Calculations with PET-OMAD-S+D3(BJ) in UPET 0.3.1 are used to determine the biaxial strain in the (001) plane at which CsCdCl3 (cubic perovskite) has a mean nearest-neighbour distance of 2.7919 Å, within 0.0010 Å. Because the runs were restricted to 0, +1, +2 and +3 %, intermediate settings are not considered here.

At 0 %, the initial calculation yields 2.7863 Å. Given that stretching a crystal usually moves its atoms apart, and that the present value is too low, the setting +1 % follows. Its result is 2.7923 Å. In total two runs were needed, as this result falls within the tolerance.